Which strain along [11-20] under uniaxial stress brings the volume per atom of CoCu (WC type) to 11.458 Å³? We accept results within 0.006 Å³. Each run is done with the chgnet package at the CHGNet 0.3.0 level. Only the settings -1, 0, +1 and +2 % are available for runs.

At 0 %, the first calculation gives 11.395 Å³. The search stands at a value that is too low. It is known that stretching a crystal usually gives it more volume. Following that, the next setting is +1 %. It gives 11.440 Å³. Right direction, too short a step. A run at +2 % gives 11.470 Å³. None of the available settings hits the target of 11.458 Å³. It sits between the results for the adjacent settings +1 % and +2 %. Both are outside the tolerance. Of the two, +2 % is closer, with 11.470 Å³. Linear interpolation reaches the target at about +1.6 %.